Calculations with PET-OMat-S in UPET 0.3.1 are used to find the biaxial strain in the (100) plane for which W3Mo2N5 (Cm) attains a volume per atom of 10.396 Å³, to within 0.010 Å³. The settings considered here are restricted to -1, -0.5, 0, +0.5 and +1 %.

The first run, at 0 %, yields 10.293 Å³. It is known that stretching a crystal usually gives it more volume. With the current value too low, the calculation was therefore repeated at +0.5 %, which yielded 10.341 Å³. A linear estimate from the last two runs places the target near +1.07 %. The closest setting available is +1 %, and it yields 10.394 Å³. With this value, the target of 10.396 Å³ is met within the tolerance, so the search was ended after three runs.

A complete list of the runs, arranged chronologically, is given in the following table.

| strain (%) | volume per atom (Å³) |
|---|---|
| 0 | 10.293 |
| 0.5 | 10.341 |
| 1 | 10.394 |